Calculations with SCAN in VASP, made for one candidate at a time, are used to identify which of 11 crystals of four elements has an effective electron mass of 0.38 mₑ, within 0.02 mₑ. The calculations start from structures previously relaxed with PBEsol.

Earlier calculations give the band gap of each candidate, as listed below.

```
candidate    structure  band gap (eV)
BaCa2Sn3O9      P4/mmm           2.04
Mg2SiSnN4         Ama2           1.19
Sr2HfSnO6         I4/m           4.88
HfSnPb2O6         P4mm           2.77
Ba3HfTi2O9       P-3m1           2.57
Y2ScAlN4           R3m           0.62
Zn5TeSe2S2       I-4m2           1.62
Sr2ZrPbO6         I4/m           2.68
Al5InSb2As4       Pmm2           0.82
Ca2ZrTiO6         P4mm           3.49
ScAlInN3            Cm           2.41
```

Among crystals of four elements, a larger band gap has mostly gone with a larger effective electron mass in earlier results. The choice of candidate follows this.

The search starts with Al5InSb2As4, whose effective electron mass is found to be 0.16 mₑ. A larger band gap is needed after this low result, and BaCa2Sn3O9, at 2.04 eV, is calculated next, giving 0.23 mₑ. According to a linear estimate from the last two results, the target corresponds to a band gap of about 4.65 eV. The nearest remaining candidate is Sr2HfSnO6, at 4.88 eV, which yields 0.39 mₑ. With this value inside the tolerance, the search is complete after three runs.